This entry searches 8 crystals of space group P3m1 for a mean nearest-neighbour distance of 2.61 Å, allowing a deviation of 0.03 Å. Each candidate is calculated separately with MACE-MPA-0 in MACE 0.3.16.

The candidates, together with their known mean atomic mass, are as follows:

```json
[
  {"candidate": "AlGaTlP3", "mean atomic mass (u)": 65.7},
  {"candidate": "LaYGa2O6", "mean atomic mass (u)": 46.3},
  {"candidate": "VMnAsP", "mean atomic mass (u)": 52.9},
  {"candidate": "AlInCu2O4", "mean atomic mass (u)": 41.6},
  {"candidate": "AgAuPd2Ge2", "mean atomic mass (u)": 110.5},
  {"candidate": "InNiAuSn", "mean atomic mass (u)": 122.3},
  {"candidate": "Lu2YSc3O9", "mean atomic mass (u)": 47.8},
  {"candidate": "TaWN2", "mean atomic mass (u)": 98.2}
]
```

The choice follows a trend seen in earlier results for crystals of space group P3m1, in which a higher mean atomic mass mostly goes with a larger mean nearest-neighbour distance.

The first calculation concerns InNiAuSn, and the result is 2.66 Å. Being too high, this result points to a crystal with a lower mean atomic mass. The choice falls on AgAuPd2Ge2 (110.5 u), which yields 2.63 Å. The search thus ends with this crystal, whose value matches the target of 2.61 Å within the tolerance.